In this section, 10 crystals that contain lanthanum were searched for one with a formation energy of -0.75 eV/atom to within 0.08 eV/atom. The runs were made one after another with PBEsol in VASP 6.6.1.

Previous calculations supplied the mean nearest-neighbour distance of all candidates, which are set out in the following table.

| candidate | mean nearest-neighbour distance (Å) |
|---|---|
| LaAgTeO (P3m1) | 2.4269 |
| LaN (P6_3/mmc) | 2.4602 |
| LaAgSe2 (P2_12_12_1) | 2.7293 |
| La5SbN4 (C2/m) | 2.5429 |
| La2FeRuSi2 (P-4m2) | 2.5902 |
| La2ScAlO6 (Fm-3m) | 2.0606 |
| La2Nb2O9 (C2/m) | 2.0009 |
| LaGa2BiO6 (P-3m1) | 2.0123 |
| LaSc2Ga3N6 (P3m1) | 2.2088 |
| LaPdSn (half-Heusler) | 2.9335 |

Among crystals that contain lanthanum, a larger mean nearest-neighbour distance had mostly gone with a higher formation energy in earlier results. The choice of candidates followed this trend. The first crystal calculated was La5SbN4. Its formation energy came out at -1.28 eV/atom. The value lay below the target. The next candidate therefore had a larger mean nearest-neighbour distance: LaAgSe2, with 2.7293 Å, which gave -1.24 eV/atom. Too low a value led to LaPdSn, whose mean nearest-neighbour distance of 2.9335 Å was larger. The calculation gave -0.81 eV/atom. This result met the target of -0.75 eV/atom within the tolerance, so the crystal sought had been identified after three runs.